# Worked solution: matching the band gap of Ta2O5 (Cm) by choice of strain along [001] under uniaxial stress

Here I determine the strain along [001] under uniaxial stress at which Ta2O5 (Cm) reaches a band gap of 2.82 eV, within 0.01 eV, by calculation with PBEsol in SIESTA. The geometries come from a prior relaxation with PBE. Only the following settings can be computed: 0, +1.5, +3 and +4.5 %.

I start at 0 %, which gives 2.89 eV. Starting from the extreme setting gave a value that is too high, so I move inward to +3 %. The result is 2.82 eV. That is close enough to the target of 2.82 eV, and I stop.